# Finding the share of Ge replaced by C that gives SiGe (zinc blende) the wanted bulk modulus

At which share of Ge replaced by C does the bulk modulus of SiGe (zinc blende) reach 90.13 GPa, within 7.00 GPa? We answer this with PBE calculations in CP2K. Only 0, 25, 50, 75 and 100 % are available as settings for the runs.

We start at 75 % and get 152.44 GPa. The value is too high. With only one run we cannot tell the direction, so a second run at 50 % follows and gives 113.16 GPa. The linear estimate from the last two runs points to about 35 %, so we run the nearest setting, 25 %, and get 91.24 GPa. That is within the tolerance, so no further runs are needed.